The aim is to find, among 9 crystals that contain antimony, one with a Fermi velocity of 4.4 ×10⁵ m/s (tolerance 0.1 ×10⁵ m/s). Candidates are calculated one by one using WC in FLEUR MaX-R8.1. Geometry relaxation was done separately with PBE, and the resulting structures were used as they stood. The table below gives the known mean atomic mass for every candidate.

```
candidate	structure	mean atomic mass (u)
MnNi2Sb	Heusler	73.52
PtSb	NiAs type	158.42
InBSb2	R3m	92.29
MgSiSb2	R-3m	73.98
ZnInNiSb	P3m1	90.16
CrSb	NiAs type	86.88
ScSb	rock salt	83.36
PdSb	P6_3/mmc	114.09
AuSbTe2	R3m	143.48
```

Among crystals that contain antimony, a higher mean atomic mass has mostly gone with a higher Fermi velocity in earlier results. The search used this as a guide.

The search begins with AuSbTe2, whose Fermi velocity comes out at 8.1 ×10⁵ m/s. As the result exceeds the target, the next candidate has a lower mean atomic mass. MnNi2Sb (73.52 u) yields 4.3 ×10⁵ m/s. That matches 4.4 ×10⁵ m/s closely enough, so the search stops after two runs.